### Which pressure gives KHF2 (I4/mcm) the lattice parameter a we want

So for KHF2 (I4/mcm), we're looking for the pressure where the lattice parameter a comes out at 5.22 Å, within 0.02 Å. The runs are PET-OMAD-S, done in UPET. The choices are 0, 4, 8 and 16 GPa. Those are the only settings we can run.

Let's begin at 8 GPa. We get 5.35 Å. So far the value is too high. We know that pressure usually shortens the lattice parameters. So the next setting is 16 GPa. It gives 5.22 Å. That is inside the tolerance. We end the search after two runs.